## Matching a wanted band gap within crystals of space group Amm2

Target: band gap of 3.30 eV ± 0.09 eV among 11 crystals of space group Amm2. Candidates are calculated one by one with PBE0 in the unnamed code. Structures were relaxed beforehand with PBE.

The table lists the mean atomic mass, known beforehand, for each candidate.

```
candidate   mean atomic mass (u)
Ta2NbSbO10                 52.61
Ta2NbVO10                  47.55
NaScZr2O6                  34.64
Ta2NbPO10                  46.13
Sr2HfTiO6                  49.76
NaZr2BiO6                  51.04
Ta2NbBiO10                 58.84
NaYZr2O6                   39.03
Zr2TiPb3O9                 66.39
Ta2NbAsO10                 49.27
ZrWO5                      50.72
```

For crystals of space group Amm2, earlier results link mean atomic mass and band gap: where the mean atomic mass is higher, the band gap is mostly smaller. This sets the order of the search.

The first candidate is NaYZr2O6. Its band gap comes out as 5.60 eV.

Too high, so a crystal with a higher mean atomic mass is next: Ta2NbBiO10 (mean atomic mass 58.84 u). It gives 3.31 eV.

Result for Ta2NbBiO10: 3.31 eV, which meets the target.